## Finding the pressure that gives ZrSi2O6 (C222) a chosen density

My aim was to find the pressure for which the density of ZrSi2O6 (C222) comes to 2.630 g/cm³ with an accuracy of 0.010 g/cm³. I did this with rigid-ion Morse in LAMMPS 22 Jul 2025. My calculations are limited to the settings 0, 2, 4 and 8 GPa.

I began with a run at 2 GPa, which gave 2.580 g/cm³. Because pressure raises the density, and my value was too low, I tried 8 GPa next and obtained 2.751 g/cm³. From a linear estimate based on the last two runs, the target should be at about 3.8 GPa. I ran the closest available setting, 4 GPa, and got 2.631 g/cm³. Because this result is within the tolerance of the target, I did not need any further runs.